Which of 17 crystals of 5 elements has a volume per atom of 14.11 Å³, to within 0.40 Å³? We calculate the volume per atom for one candidate at a time, using MACE-MPA-0 in MACE.

The mean atomic mass is already known for every candidate and is listed in the table below.

| candidate | structure | mean atomic mass (u) |
|---|---|---|
| HfTi2Co3SiGe2 | Pm | 69 |
| Sr3ZrHfTiO9 | Amm2 | 48 |
| LiCdAgSiS4 | I-4 | 48 |
| CdCu2SnSe2S2 | Fmm2 | 73 |
| BaSrHfPbO6 | Pmm2 | 71 |
| MgAl3GaCuO8 | R3m | 26 |
| Mn4CoNiCu2Sb4 | I-42m | 79 |
| Sc2ZrAs2SeS | Pmm2 | 63 |
| BaSrZrHfO6 | P4_2/mmc | 59 |
| Ba2Ca2ZnPd3O8 | P4/mmm | 54 |
| MgHfTiPbO6 | R3m | 55 |
| MgCdSi4Sn2O12 | C2 | 34 |
| ZrSiGeSnO8 | P1 | 37 |
| Ba2SrZrSn2O9 | P3m1 | 56 |
| Ga3InSbAs2P | Pm | 78 |
| HfSiGe3SnN8 | Pm | 47 |
| Sc2AlGaCd2O8 | Pm | 39 |

The search is guided by a trend seen in earlier results for crystals of 5 elements. In these, the ones with a higher mean atomic mass mostly have a larger volume per atom as well. The first candidate is MgCdSi4Sn2O12, and its volume per atom comes out as 12.72 Å³. The value lies below the target, so the next candidate should have a higher mean atomic mass. We take Sc2AlGaCd2O8, with 39 u, and obtain 12.44 Å³. The step to Sc2AlGaCd2O8 went against the rule of thumb and away from the target. The mean atomic mass alone does not settle the matter, so we go on. Since the result is too low, we choose HfSiGe3SnN8, whose mean atomic mass of 47 u is higher. The calculation gives 13.70 Å³. That falls short, so we pick a candidate with a higher mean atomic mass, namely Sr3ZrHfTiO9 (48 u), which yields 13.79 Å³. This is the crystal we were looking for, and it took four runs to find it.